# Which of the crystals of space group R3m that contain tellurium has the wanted elastic constant C33

We look for a crystal with an elastic constant C33 of 71 GPa, allowing 2 GPa. There are 12 candidates, all crystals of space group R3m that contain tellurium. The calculations use PET-MAD-S 1.6 in UPET, one candidate at a time.

We already have the volume per atom of each candidate from earlier calculations. They are listed below.

| candidate | volume per atom (Å³) |
|---|---|
| Zn4CdTe2S3 | 24.2 |
| Mg3PbTe2Se2 | 25.5 |
| Re3WTe4S4 | 21.5 |
| Zn5Te2Se2S | 24.3 |
| MgHgTeSe | 31.1 |
| AuSbTe2 | 27.6 |
| CdSnTeSe | 27.8 |
| Cd3HgTe3Se | 33.7 |
| Mg2Cd2HgTe5 | 34.7 |
| Mg3Cd4Te6Se | 33.6 |
| TaRe3Te4S4 | 22.0 |
| TiRe3Te4S4 | 21.9 |

We choose by volume per atom. For crystals of space group R3m that contain tellurium, a larger volume per atom has mostly gone with a lower elastic constant C33.

CdSnTeSe is calculated first. Its elastic constant C33 is 43 GPa.

That is too low. So a crystal with a smaller volume per atom is next: TaRe3Te4S4, with 22.0 Å³. It gives 101 GPa.

A linear estimate from the last two results gives a volume per atom of about 25.0 Å³. The closest remaining candidate is Mg3PbTe2Se2 (25.5 Å³). Its result is 93 GPa.

The result is above the target. We pick a crystal with a larger volume per atom. This is AuSbTe2, at 27.6 Å³. It gives 61 GPa.

Result: no crystal found. The runs so far and the search rule place the volume per atom between 25.5 Å³ and 27.6 Å³. No untried candidate lies in that range. The closest value came from AuSbTe2, with 61 GPa.